This search varies the biaxial strain in the (11-20) plane for SiC (P6_3mc). The target electronic permittivity is 7.36, within 0.01. Each run is a calculation with PBEsol in the unnamed code. Calculations can be done at 0, +1, +2 and +3 % and at no other setting.

Start at 0 %. The run gives 7.18. Run 1 was at an end of the available range. The value was too low. The search continues on the one remaining side. Setting +1 % gives 7.23. A linear estimate from the last two runs gives about +3.6 %. The run is made at +3 %, the nearest setting. Result: 7.36. This is close enough. The search stops.

Below is the full list of runs, in the order they were carried out.

```
strain (%)  electronic relative permittivity
0                                       7.18
1                                       7.23
3                                       7.36
```